## Searching crystals that contain nitrogen for a target minimum direct gap

We look for a crystal with a minimum direct gap of 2.603 eV, give or take 0.060 eV, among 9 crystals that contain nitrogen. The minimum direct gap is computed for one candidate after another, with PBEsol in Quantum ESPRESSO. The crystal structures used here had been relaxed beforehand with PBE. The mean atomic mass of each candidate is known beforehand and is shown below.

\begin{tabular}{lrr}
\hline
candidate & structure & mean atomic mass (u) \\
\hline
Ca3Ga2N4 & C2/c & 35 \\
Mg3Al2N4 & C2/c & 20 \\
YGaN2 & P-4m2 & 47 \\
Ga2InN3 & P-3m1 & 49 \\
Ga3In4BN8 & Pm & 49 \\
Ca3Sc2N4 & C2/c & 30 \\
ScGaN2 & R-3m & 36 \\
Sc3Al4GaN8 & R-3m & 27 \\
GaAlN2 & P-4m2 & 31 \\
\hline
\end{tabular}

In earlier results for crystals that contain nitrogen, the ones whose mean atomic mass is higher mostly have a minimum direct gap that is smaller, so the mean atomic mass is a useful guide here.

The first candidate is YGaN2, and its minimum direct gap comes out as 1.615 eV. Below the target. Ca3Ga2N4 has a lower mean atomic mass, 35 u, and gives 1.865 eV. Too low a value calls for a lower mean atomic mass. The candidate Sc3Al4GaN8, with 27 u, is calculated next and gives 1.278 eV. The step to Sc3Al4GaN8 went against expectations and away from the target. The mean atomic mass alone does not decide the outcome, and we continue from here. Since the last result is too low, tried Mg3Al2N4 (a lower mean atomic mass, 20 u) and got 2.645 eV. With that, the crystal we were after is found, after four runs.